### A wanted in-plane stress for WMoN2 (P-6m2) by adjusting the biaxial strain in the (0001) plane

At which biaxial strain in the (0001) plane does the in-plane stress of WMoN2 (P-6m2) reach 4.88 GPa, within 1.00 GPa? Runs with BLYP in Quantum ESPRESSO answer this. The choice is limited to -2, -1, +1 and +2 %, since calculations are possible at these settings and at no others.

The search begins at +2 %, with a result of 10.62 GPa.

It is known that more stretching needs more tensile stress. Because the current value is too high, the next run used +1 % and obtained 5.49 GPa. That result is within the tolerance, and the search stops after two runs.